**The longitudinal speed of sound of crystals that contain zinc and the choice of a candidate**

Calculations with rigid-ion Morse in LAMMPS 22 Jul 2025 are made for one candidate after another, to find which of 10 crystals that contain zinc has a longitudinal speed of sound of 6.49 km/s within 0.10 km/s. Known values of the mean atomic mass for the candidates are as follows.

\begin{tabular}{lrr}
\hline
candidate & structure & mean atomic mass (u) \\
\hline
Zn4SiSnO8 & F-43m & 38 \\
MgZnSiO4 & C2/m & 26 \\
TiZn4SiO8 & F-43m & 33 \\
Mg2Zn5O7 & R3m & 35 \\
CaZn3O4 & Amm2 & 38 \\
MgZn4O5 & I-4m2 & 37 \\
CaZn3O4 & C2/m & 38 \\
MnZn3O4 & Pm-3m & 39 \\
ZnSiO3 & Pnma & 28 \\
Mg4ZnO5 & C2/m & 24 \\
\hline
\end{tabular}

For crystals that contain zinc, previous results indicate that the longitudinal speed of sound is mostly lower where the mean atomic mass is higher. Candidates are chosen accordingly.

First, Mg4ZnO5 is calculated, giving 8.51 km/s.

As the value is above the target, Mg2Zn5O7 is tried next, having a higher mean atomic mass (35 u). It yields 6.21 km/s.

A linear estimate places the target at a mean atomic mass of about 34 u. Among the remaining candidates, TiZn4SiO8 is nearest with 33 u, and its result is 7.22 km/s.

The search ends here without a match. On the results so far and the rule guiding the search, the sought crystal should have a mean atomic mass between 33 u and 35 u, but none of the untried candidates falls in that range. The nearest result was that of Mg2Zn5O7, at 6.21 km/s.